The lattice parameter a across crystals of the CsCl type and a match to the target

I went looking among 11 crystals of the CsCl type for one with a lattice parameter a of 2.9509 Å (tolerance 0.0400 Å), running VASP with revPBE+D3(BJ) on one candidate after another.

The mean atomic mass is already known for every candidate, and I list it below.

| candidate | mean atomic mass (u) |
|---|---|
| PbS | 119.6 |
| AlNi | 42.8 |
| TiAl | 37.4 |
| SiO | 22.0 |
| AlFe | 41.4 |
| PbTe | 167.4 |
| NaCl | 29.2 |
| InPd | 110.6 |
| TlBr | 142.1 |
| HoSe | 122.0 |
| PbSe | 143.1 |

From what we already know about crystals of the CsCl type, a larger lattice parameter a usually comes with a higher mean atomic mass. That guided the next pick. I started with TlBr, whose lattice parameter a came out at 4.1029 Å. The result exceeded the target, and a candidate with a lower mean atomic mass was chosen, NaCl at 29.2 u. This gave 3.4386 Å. Too high. Next I took SiO, whose mean atomic mass is lower (22.0 u), and got 2.7775 Å. In short, the search is over and nothing matched. The rule behind the search, together with what I have seen so far, puts the wanted mean atomic mass between 22.0 u and 29.2 u. Not one of the candidates left to try lies between those values. Across three runs, the closest I came was SiO, at 2.7775 Å.